Search for a target longitudinal speed of sound among crystals that contain aluminium

The search seeks, among 13 crystals that contain aluminium, one with a longitudinal speed of sound of 7.404 km/s to within 0.090 km/s, calculating each candidate in turn with PET-OMat-S in UPET 0.3.1. Earlier calculations provide the mean nearest-neighbour distance for every candidate, as shown below.

| candidate | structure | mean nearest-neighbour distance (Å) |
|---|---|---|
| Al7Pd3 | Im-3m | 2.57 |
| Li2AlPTe | P4/mmm | 2.54 |
| Al5Sb3As2 | R3m | 2.58 |
| Al4CoRh2Ru | P4mm | 2.55 |
| Zn2CrAl3S8 | R-3m | 2.37 |
| GaAlSb2 | P-4m2 | 2.69 |
| Al2GaP2N | Cm | 2.09 |
| AlCoNiPt | Pmm2 | 2.55 |
| Al3In5Sb6AsP | Pm | 2.66 |
| AlCuPt2 | I4/mmm | 2.66 |
| YMn2Al3 | P6/mmm | 2.65 |
| AlGaRu4O8 | F-43m | 1.93 |
| AlCu8 | I4/mmm | 2.57 |

Earlier results for crystals that contain aluminium show that those with a larger mean nearest-neighbour distance mostly have a lower longitudinal speed of sound, which guides the choice of candidates.

Al5Sb3As2 is taken first and gives 4.953 km/s.

To raise the result, Al2GaP2N, with a smaller mean nearest-neighbour distance of 2.09 Å, is calculated next: 7.350 km/s.

It is thus the crystal sought, found after two runs.